Picking out a crystal with the right maximum zone-centre phonon frequency without LO shift from crystals of space group Pmma

Among 11 crystals of space group Pmma, we look for one whose maximum zone-centre phonon frequency without LO shift comes to 261 cm⁻¹, allowing 20 cm⁻¹ either way. We calculate the maximum zone-centre phonon frequency without LO shift with PET-MAD-S 1.6 in UPET, one crystal at a time. For each candidate, the bulk modulus is already known from earlier calculations. The table that follows lists them.

\begin{tabular}{lr}
\hline
candidate & bulk modulus (GPa) \\
\hline
Pt2SiGe & 154.8 \\
HfWO5 & 199.6 \\
TiNbSi4 & 142.1 \\
IrMoO5 & 210.2 \\
HfTiGe2 & 114.3 \\
NbWCO & 241.0 \\
WMo3 & 191.9 \\
NbWPC & 220.5 \\
NbWAsC & 184.1 \\
SiGe & 77.7 \\
VMoC2 & 261.9 \\
\hline
\end{tabular}

Earlier calculations on crystals of space group Pmma show a trend that guides our choice: crystals of this kind with a higher bulk modulus mostly have a higher maximum zone-centre phonon frequency without LO shift. The first candidate is TiNbSi4. Its maximum zone-centre phonon frequency without LO shift comes out as 464 cm⁻¹. To bring the value down, a crystal with a lower bulk modulus is needed. HfTiGe2, with a bulk modulus of 114.3 GPa, gives 268 cm⁻¹. Because this result is within the tolerance, this crystal is the one we were looking for.